We sought the pressure at which NiSi2 (fluorite) had a mean nearest-neighbour distance of 2.3456 Å, within 0.0010 Å, and answered the question with PBE in GPAW. Only the settings 0, 1.5, 3 and 4.5 GPa were open to calculation.

Starting at 1.5 GPa, the calculation gave 2.3526 Å.

The current result was too high. As pressure usually brings the atoms closer together, the setting was moved to 3 GPa, where the value came out at 2.3450 Å.

This lay within the tolerance of the target, and the search ended there after two runs.

Interpolated between the runs, the setting for exactly 2.3456 Å came out at about 2.88 GPa.